### Searching among crystals of space group P4/mmm that contain oxygen for a chosen effective electron mass

The search here runs through 10 crystals of space group P4/mmm that contain oxygen, looking for an effective electron mass of 0.223 mₑ within 0.010 mₑ. Each candidate is calculated in turn with AM05, using VASP.

Each candidate's band gap has been calculated before, and the values are listed below.

| candidate | band gap (eV) |
|---|---|
| BaHfSO2 | 2.03 |
| LuYAl2O6 | 2.90 |
| ZrAl2PbO6 | 1.81 |
| HfGeSO2 | 0.56 |
| SrMgO2 | 1.87 |
| LiZr2SbO6 | 1.54 |
| HfPbSO2 | 1.37 |
| HfSnSO2 | 0.66 |
| Sr2TiPbO6 | 0.47 |
| Sr2ZrPbO6 | 0.75 |

Guided by earlier results for crystals of space group P4/mmm that contain oxygen, the search relies on the finding that those with a larger band gap mostly show a larger effective electron mass.

To begin, HfGeSO2 is calculated. Its effective electron mass is 0.167 mₑ. To bring the value up, a crystal with a larger band gap is chosen: HfSnSO2, at 0.66 eV. It gives 0.124 mₑ. The result for HfSnSO2 moved away from the target, against the rule of thumb, so band gap is not all that counts. The search goes on. Since the value is below the target, Sr2ZrPbO6 follows, its band gap of 0.75 eV being larger. It returns 0.227 mₑ. This is the crystal the search was looking for, found after three runs.